The aim is to find the strain along [0001] under uniaxial stress at which the mean nearest-neighbour distance of Si5Ge4C (R3m) reaches 2.253 Å, within 0.001 Å. This is determined from r2SCAN calculations in VASP. The available settings are limited to -2, -1, 0, +1 and +2 %.

The search begins at 0 %, which gives 2.246 Å.

So far the result is too low. It is known that stretching a crystal usually moves its atoms apart. This points to +2 % as the next setting, and it gives 2.253 Å.

The value falls inside the tolerance, which ends the search.